Screening crystals of space group I4/mmm for a given mean nearest-neighbour distance

The question is which of 10 crystals of space group I4/mmm has a mean nearest-neighbour distance within 0.020 Å of 2.246 Å. PBE calculations in VASP 6.6.1 are done for one candidate at a time.

The following table gives the known mean atomic mass of every candidate.

<table>
<tr><th>candidate</th><th>mean atomic mass (u)</th></tr>
<tr><td>BaMo2As2</td><td>95.8</td></tr>
<tr><td>LuAg2</td><td>130.2</td></tr>
<tr><td>W5Mo2</td><td>158.7</td></tr>
<tr><td>Si2Sb2O</td><td>63.1</td></tr>
<tr><td>BaRh2P2</td><td>81.0</td></tr>
<tr><td>InPd3</td><td>108.5</td></tr>
<tr><td>SmGa2Pd2</td><td>100.5</td></tr>
<tr><td>NdPd2As2</td><td>101.4</td></tr>
<tr><td>Sc4InN5</td><td>36.5</td></tr>
<tr><td>MnPd4</td><td>96.1</td></tr>
</table>

For crystals of space group I4/mmm, earlier results indicate that the mean nearest-neighbour distance is mostly larger when the mean atomic mass is higher. This rule guided the next choice.

The first candidate is MnPd4, with a mean nearest-neighbour distance of 2.717 Å.

Because the result is too high, Sc4InN5 is calculated next, as its mean atomic mass of 36.5 u is lower. It gives 2.243 Å.

This crystal is therefore the one that was looked for.